Which of 14 films that contain tin has a surface energy of 1.103 J/m², to within 0.060 J/m²? I answer it with PBEsol in VASP, one candidate after another. The table below lists the mean nearest-neighbour distance of each candidate from earlier calculations.

```
candidate          crystal structure    film  mean nearest-neighbour distance (Å)
AuSn4(001)                      Ccce   9.8 Å                                 2.77
CuAuSn8(010)                    C222  11.6 Å                                 2.74
CuAu3Sn4(100)                   C2/m  16.1 Å                                 2.67
SiSnC(11-20)                    P3m1   5.5 Å                                 1.99
AgAuSn(100)                     I4mm   9.2 Å                                 2.80
CdAuSn8(010)                    C222  11.8 Å                                 2.84
SnSb(110)                  rock salt   4.3 Å                                 2.90
SnPb2Te2Se(10-10)              P-3m1   7.7 Å                                 2.93
Cu3Sn(0001)                 P6_3/mmc   4.2 Å                                 2.58
Ge2SnN4(010)                  P2_1/m   8.0 Å                                 1.84
Mg6SiSn2(001)                   Immm   7.0 Å                                 2.79
Li2AuSn(110)                   F-43m   4.6 Å                                 2.69
Zr2SnC(11-20)               P6_3/mmc   5.0 Å                                 2.38
Al2CdSnSb4(010)                   Cm  11.2 Å                                 2.69
```

The choice follows a trend from earlier results for films that contain tin: a larger mean nearest-neighbour distance mostly comes with a lower surface energy.

The first candidate is Mg6SiSn2(001), with a surface energy of 0.758 J/m².

The value is too low. Next is Cu3Sn(0001), with a smaller mean nearest-neighbour distance of 2.58 Å, and it gives 1.123 J/m².

This lies within the tolerance, so the search ends with this crystal after two runs.